The task was to determine at which biaxial strain in the (10-10) plane AlSb (wurtzite) has a mean nearest-neighbour distance of 2.6816 Å to within 0.0020 Å. I answered it with PBE runs in VASP. My runs are restricted to a fixed set of settings, namely -2, -1, 0, +1 and +2 %.

I started at −2 % and obtained 2.6694 Å.

At this point the result is too low. I know that stretching a crystal usually moves its atoms apart, so the next setting to try is −1 %. It gave 2.6821 Å.

The result lies within the tolerance of the target, so no further runs are needed.

I estimate by interpolation that exactly 2.6816 Å is reached at about −1.04 %.